Selection of crystals that contain zirconium by maximum zone-centre phonon frequency without LO shift

Starting from 12 crystals that contain zirconium, candidates were calculated one by one with LDA in VASP 6.6.1 to find one with a maximum zone-centre phonon frequency without LO shift of 535.0 cm⁻¹, within 20.0 cm⁻¹. The mean nearest-neighbour distance of each candidate was known from earlier calculations and is listed below.

| candidate | mean nearest-neighbour distance (Å) |
|---|---|
| SrZrN2 (R-3m) | 2.337 |
| Sr2ZrSnO6 (P4/mmm) | 2.193 |
| Sr2ZrTiO6 (Fm-3m) | 2.120 |
| ZrTiSi2 (Cmmm) | 2.613 |
| Ca2ZrSnO6 (P4/mmm) | 2.173 |
| ZrHf2TiSe8 (P-42m) | 2.566 |
| PbZrO3 (cubic perovskite) | 2.227 |
| Zr2TeSO2 (P2_1) | 2.283 |
| MgZrTlIr (F-43m) | 2.839 |
| ZrPtSi (half-Heusler) | 2.618 |
| ZrTi3O8 (P2/m) | 1.952 |
| Zr2Cu (I4/mmm) | 2.793 |

The choice of the next candidate was guided by earlier results for crystals that contain zirconium: in these, a larger mean nearest-neighbour distance was mostly found together with a lower maximum zone-centre phonon frequency without LO shift.

The first calculation, for ZrPtSi, gave a maximum zone-centre phonon frequency without LO shift of 269.1 cm⁻¹. Being too low, this pointed to a crystal with a smaller mean nearest-neighbour distance. The choice was Zr2TeSO2, with 2.283 Å, and it gave 525.7 cm⁻¹. The search ended here, since this crystal was the one being looked for.